Screening crystals of space group P-62m for a target elastic constant C33

Task: find which of 14 crystals of space group P-62m has an elastic constant C33 of 542.91 GPa, within 8.00 GPa. Elastic constant C33 calculated one candidate at a time with PBEsol in VASP. Candidates with their formation energy, as calculated before:

```
candidate    formation energy (eV/atom)
InAg5                             -0.05
Cu2Si                             -0.05
PdPtSi                            -0.77
Mg4AsBr3Cl2                       -1.35
Sc6GaTe2                          -0.77
NiRu2                              0.11
Mg4AsBr5                          -1.26
ZrTiSi                            -0.86
NaSrSb                            -0.84
Zr3Al3Cu2Rh                       -0.59
InPd5                             -0.31
ScPdSi                            -1.04
TiNbSi                            -0.73
Zr3Al3Cu2Pt                       -0.66
```

Guide for the search: in earlier results for crystals of space group P-62m, elastic constant C33 mostly rises with formation energy, a higher formation energy going with a higher elastic constant C33.

1. Sc6GaTe2 first. Result 111.25 GPa.
2. Below target, so higher formation energy next: NiRu2, formation energy 0.11 eV/atom, gives 547.70 GPa.

That meets the target of 542.91 GPa, so this crystal is the one looked for. Stopped after two runs.